To find which of 10 crystals that contain lead has a formation energy of −1.802 eV/atom within 0.060 eV/atom, I calculated the candidates one by one using MACE at the MACE-MPA-0 level.

Earlier calculations provide the following values of the volume per atom for the candidates.

```
candidate    structure  volume per atom (Å³)
Ca2Pb2BiSbS       I4mm                33.092
SnPb3Te2Se2       C2/m                32.159
LaSn2PbO6          R32                14.607
BaPbP            P-6m2                31.973
ZrSnPb2O6         Pmm2                14.734
GaPbBO4           Pnma                12.977
BaSrSnPbO6       F-43m                15.188
GaPbO2        P6_3/mmc                19.366
HfCuPbO4          I4mm                13.791
Cd2Pb2Te3Se       Pmmm                30.962
```

The choice was guided by earlier results for crystals that contain lead, in which a larger volume per atom mostly came with a higher formation energy. A first calculation for GaPbBO4 gave −2.068 eV/atom. The value was too low. BaSrSnPbO6 has a larger volume per atom (15.188 Å³) and gave −2.058 eV/atom. To bring the value up, I chose GaPbO2, whose volume per atom is larger at 19.366 Å³. Its result was −1.071 eV/atom. The search produced no crystal with the desired property. The closest value, −2.058 eV/atom, was obtained for BaSrSnPbO6. According to the computed results and the selection rule, a suitable crystal should have a volume per atom between 15.188 Å³ and 19.366 Å³, but none of the candidates still untried has a volume per atom in that range.